Let's find, for TiO2 (rutile), the isotropic strain at which the volume per atom is 10.4 Å³, allowing 0.1 Å³ either way. The calculations are done with PBEsol in the unnamed code. Here the choice is fixed in advance: a run is possible at -3, -2.4, -1.8, -1.2, -0.6 and 0 % and at no other setting.

Our first run is at −3 %, and it returns 9.4 Å³. We are too low at this point. The physics helps here: a stretched lattice has more volume per atom. So we move to −2.4 %, and that gives 9.6 Å³. Put a straight line through the last two results and it crosses the target around 0.00 %. The closest setting on offer is 0 %, which gives 10.3 Å³. That is within the tolerance, so we stop.